# Biaxial strain in the (100) plane as a means to set the minimum direct gap of LaClO (P4/nmm)

This search seeks the biaxial strain in the (100) plane at which the minimum direct gap of LaClO (P4/nmm) equals 6.48 eV within 0.01 eV, computed with HSE06@PBE in GPAW 26.7.0. Before these calculations, each structure was relaxed with PBE. Calculations are available only at 0, +1.5, +3 and +4.5 %.

The first run, at +3 %, gives 6.56 eV. The result lies above the target. To find the direction, we calculate at +1.5 % and obtain 6.48 eV. This is within tolerance of the target, and no further runs are needed.